# Matching a desired volume per atom within crystals that contain nickel

This search goes through 11 crystals that contain nickel to find a volume per atom of 15.61 Å³ within 0.30 Å³. The calculations use optB88-vdW in VASP 6.6.1, one candidate at a time.

The mean atomic mass is available for all candidates and appears in the following table.

| candidate | mean atomic mass (u) |
|---|---|
| NiPdPt2 (Pmmm) | 138.82 |
| AlNi2Ag (F-43m) | 63.06 |
| NiCu2 (I4/mmm) | 61.93 |
| AlNi (CsCl type) | 42.84 |
| Co2NiSi6 (Immm) | 38.34 |
| CoNiO2 (R-3m) | 37.41 |
| LaNiPt4 (Cmmm) | 162.99 |
| In3Ni2Cu (Cmmm) | 87.57 |
| Fe2CoNi (P4/mmm) | 57.33 |
| MnFeNi (P3m1) | 56.49 |
| Ni4Si3Ge (Pm) | 48.96 |

For crystals that contain nickel, earlier results link the mean atomic mass to the volume per atom. Those with a higher mean atomic mass mostly have a larger volume per atom. The search makes use of this trend.

The search starts with CoNiO2, which gives 9.67 Å³. The value lies below the target. The next choice is In3Ni2Cu, with a higher mean atomic mass of 87.57 u. It gives 17.97 Å³. A linear estimate from the last two results places the target near a mean atomic mass of 73.31 u. The closest remaining candidate is AlNi2Ag, at 63.06 u, which gives 13.16 Å³. The search ended without a match after three runs. Based on the results so far and the search rule, the sought crystal should have a mean atomic mass between 63.06 u and 87.57 u. None of the untried candidates falls in this range. The closest result was that of In3Ni2Cu, with 17.97 Å³.